The search covers 10 films with (11-20) faces, with the goal of an ionisation energy of 4.915 eV within 0.040 eV. One candidate at a time is calculated with PBEsol, run in VASP 6.6.1.

The band gap of each candidate is already known from earlier calculations and is listed in the table below.

| candidate | crystal structure | film | band gap (eV) |
|---|---|---|---|
| Zn3Te2S(11-20) | P3m1 | 4.1 Å | 2.57 |
| GaBN2(11-20) | P3m1 | 7.2 Å | 2.08 |
| Zn2Cd2Te3S(11-20) | – | 9 Å, S at the surface | 1.39 |
| GaIn2Sb2As(11-20) | P3m1 | 4.4 Å | 1.14 |
| GaIn4As4P(11-20) | R3m | 4.2 Å | 1.55 |
| InBAs2(11-20) | P3m1 | 7.5 Å | 0.41 |
| Al2GaInSb4(11-20) | R3m | 8.8 Å | 0.66 |
| TiO2(11-20) | P6_222 | 6.7 Å | 2.74 |
| Cd5TeSeS3(11-20) | R3m | 8.5 Å | 1.41 |
| AlB2N3(11-20) | P3m1 | 5.5 Å | 2.74 |

The search is guided by a trend seen in earlier results for films with (11-20) faces, where a larger band gap mostly comes with a higher ionisation energy.

We begin with InBAs2(11-20), for which the calculation gives 4.707 eV.

To raise the value toward the target, we move to a larger band gap with GaIn2Sb2As(11-20), whose band gap is 1.14 eV. Its result is 4.913 eV.

That value is close enough to the target of 4.915 eV, so this crystal is the one sought.